We require the strain along [0001] under uniaxial stress that brings the minimum optical phonon frequency of AlH3 (R-3c) to 321.51 cm⁻¹ (tolerance 0.50 cm⁻¹). Runs were made with GPAW 26.7.0 at the r2SCAN level. Runs are limited to -2, -1, 0, +1 and +2 %, and no intermediate settings are available.

We began at +2 %, which gives 319.48 cm⁻¹. The initial run was made at a limit of the range, and its value is below the target. With only one side left to explore, the next run is +1 %. The result is 321.78 cm⁻¹. The value falls within tolerance, which concludes the search after two runs.